### Choosing pressure to set the volume per atom of ScN (rock salt)

Question: what pressure gives ScN (rock salt) a volume per atom of 10.780 Å³, within 0.010 Å³? The runs below use LDA as implemented in ABINIT 10.8.3. The settings I can compute are limited to 0, 1.5, 3 and 6 GPa.

The first run, at 3 GPa, gives 10.709 Å³. My current result is too low, and pressure lowers the volume per atom. I therefore chose 0 GPa and obtained 10.847 Å³. A linear estimate from the two latest runs gives about 1.5 GPa. The closest setting I can use is 1.5 GPa. It gives 10.777 Å³. The value is close enough to 10.780 Å³, so I end the search after three runs.